Which of the crystals of space group Cm that contain sulfur reaches the wanted formation energy

Which of 10 crystals of space group Cm that contain sulfur has a formation energy of -1.1808 eV/atom, within 0.0300 eV/atom? The formation energy is calculated with optB88-vdW in CP2K, one candidate at a time.

Previous calculations provide the volume per atom for all candidates:

```
candidate      volume per atom (Å³)
W3Te5S                         26.0
NbWS4                          18.8
HfPt2TeS5                      22.2
HfSn2Se3S3                     25.4
GeSn2Se3S3                     24.3
Zn2Cd2SeS3                     24.0
TiSn2Se3S3                     24.5
HfSn3Se4S4                     25.5
Bi3SbTe2Se2S2                  31.1
NbMoSe2S2                      20.4
```

Earlier results for crystals of space group Cm that contain sulfur show that those with a larger volume per atom mostly have a higher formation energy. This guides the choice of the next candidate.

The search starts with TiSn2Se3S3, which gives -0.6361 eV/atom. That is too high, so the next candidate has a smaller volume per atom: NbMoSe2S2, with 20.4 Å³. It gives -0.9591 eV/atom. Since the value is too high, NbWS4 is chosen next for its smaller volume per atom, 18.8 Å³. It gives -1.1942 eV/atom. This crystal is the one that was looked for, and the search ends after three runs.